Calculations with r2SCAN, carried out in VASP, were used to determine the pressure at which the lattice parameter c of InAgSi2O6 (I-42m) equals 7.2371 Å within 0.0030 Å. Results exist for the settings 0, 4, 8 and 12 GPa only. Intermediate settings were not computed.

At 0 GPa, the initial calculation yields 7.2560 Å.

As pressure usually shortens the lattice parameters, and the value obtained so far was too high, the search continued with 8 GPa. The result was 7.2168 Å.

A straight line through the last two runs reaches the target at about 3.9 GPa. The nearest available setting is 4 GPa, which gives 7.2373 Å.

The result is close enough to 7.2371 Å, so no further runs are needed. The search took three runs.